The problem is to find which of 9 crystals of the Cu3Au type has a quasiparticle mass enhancement of 1.768, within 0.020. The quasiparticle mass enhancement is calculated with PBEsol+DMFT in w2dynamics 1.1.5 on the bands of Quantum ESPRESSO 7.5, for one candidate at a time. The structures on which these results rest had been relaxed with PBEsol beforehand. The calculations assume a paramagnet at 600 K. We begin from the values of maximum lasting d-shell moment found in earlier calculations, which are given for each candidate in the table.

| candidate | max. lasting moment of a d shell (μB) |
|---|---|
| VFe3 | 0.65 |
| ZnNi3 | 0.23 |
| Mn3Pt | 1.42 |
| TiCo3 | 0.34 |
| TaFe3 | 0.74 |
| MnIr3 | 1.71 |
| Fe3Mo | 0.55 |
| AlCo3 | 0.56 |
| NbFe3 | 0.77 |

The choice is guided by a tendency seen in earlier results for crystals of the Cu3Au type: a larger maximum lasting d-shell moment mostly goes with a larger quasiparticle mass enhancement. For TiCo3, the first candidate, the quasiparticle mass enhancement is found to be 1.627. The value lies below the target, which points to a crystal with a larger maximum lasting d-shell moment. For AlCo3, with 0.56 μB, the result is 1.972. Joining the last two results by a straight line, we expect the target at a maximum lasting d-shell moment of roughly 0.43 μB. Among the candidates left, Fe3Mo (0.55 μB) is nearest, and its result is 1.764. This crystal is therefore the one sought, and the search ends here.